**Search over biaxial strain in the (11-20) plane for a chosen volume per atom of Zn3CdSe2S2 (R3m)**

This section looks for the biaxial strain in the (11-20) plane that gives Zn3CdSe2S2 (R3m) a volume per atom of 22.71 Å³, within 0.05 Å³. All runs use PBEsol in the unnamed code. Calculations are available only at -1.2, 0, +1.2 and +2.4 %.

Run 1 is at +1.2 % and gives 22.41 Å³. A result that is too low calls for a change of setting. The change is chosen because stretching a crystal usually gives it more volume. +2.4 % is taken next. It yields 22.74 Å³. This value is close enough to the target. The search is complete. Interpolation between the runs puts exactly 22.71 Å³ at about +2.29 %.